Sought here is the strain along [010] under uniaxial stress that gives LiZnSb (P6_3mc) a volume per atom of 19.138 Å³ within 0.020 Å³. The values come from LDA in GPAW. Sampling is restricted to -2.4, -1.2, 0, +1.2 and +2.4 %, with nothing in between.

A first calculation at 0 % returns 18.939 Å³.
It is known that stretching a crystal usually gives it more volume. With the current value too low, that points to +2.4 %, and the run there gives 19.145 Å³.
The target of 19.138 Å³ is met within the tolerance, and the search is complete after two runs.
By interpolation, the setting for exactly 19.138 Å³ is roughly +2.32 %.